Screening selenium-doped crystals for a target substitution energy

Among 14 selenium-doped crystals, one with a substitution energy of 4.3 eV ± 0.2 eV is sought. Each candidate is calculated in turn, using r2SCAN in the unnamed plane-wave code. The distance to the site's neighbours of each candidate is known from earlier calculations:

| candidate | crystal structure | defect | mean distance to neighbours (Å) |
|---|---|---|---|
| Ti2N | I4_1/amd | Se-doped, cell of 30 atoms | 2.3334 |
| ZnO | rock salt | Se-doped, cell of 54 atoms | 2.3626 |
| Ag2HgGeTe3S | Cm | Se-doped, cell of 32 atoms | 2.5309 |
| BaZn2P2 | I4/mmm | Se-doped, cell of 25 atoms | 2.6501 |
| InTe | I4/mcm | Se-doped, +1% biaxial strain in the (001) plane, cell of 32 atoms | 2.6378 |
| CdHgS2 | Pna2_1 | Se-doped, cell of 32 atoms | 2.6501 |
| CdSiP2 | I-42d | Se-doped, cell of 40 atoms | 2.6702 |
| HfP | P6_3/mmc | Se-doped, cell of 32 atoms | 2.6757 |
| SbS2 | – | Se-doped, sheet, cell of 30 atoms | 2.5490 |
| Cu2GeS3 | Imm2 | Se-doped, cell of 30 atoms | 2.3826 |
| SrSiO3 | cubic perovskite | Se-doped, cell of 40 atoms | 2.3582 |
| VRuN | I-4m2 | Se-doped, cell of 30 atoms | 2.3891 |
| Pb3TeS2 | P-3m1 | Se-doped, cell of 24 atoms | 3.1283 |
| Ge | P4_32_12 | Se-doped, cell of 48 atoms | 2.6305 |

For selenium-doped crystals, earlier results indicate that substitution energies mostly fall as distances to the site's neighbours rise. Candidates are chosen accordingly. Starting with Se-doped CdSiP2, the calculation gives 2.3 eV. The value is too low. Se-doped Ag2HgGeTe3S, with a smaller distance to the site's neighbours of 2.5309 Å, comes next and gives 0.1 eV. The result for Se-doped Ag2HgGeTe3S moved away from the target, against the rule of thumb. Distance to the site's neighbours is not all that counts. The search continues. Since the value was below the target, the search moved to a smaller distance to the site's neighbours with Se-doped Ti2N, at 2.3334 Å, which gave 4.9 eV. From a straight line through the last two points, the target corresponds to a distance to the site's neighbours of about 2.3581 Å. Se-doped SrSiO3, at 2.3582 Å, comes nearest among those left and yields 7.2 eV. Se-doped SrSiO3 moves the value away from the target. The rule of thumb fails here, and distance to the site's neighbours is not the only factor. The search continues. A candidate with a larger distance to the site's neighbours should bring the value down. The next one is Se-doped VRuN, whose distance to the site's neighbours is 2.3891 Å, and it gives 2.8 eV. Below target. Se-doped ZnO, whose distance to the site's neighbours is smaller at 2.3626 Å, gives 4.4 eV. With a target of 4.3 eV, this crystal meets the criterion, and no further crystals are needed.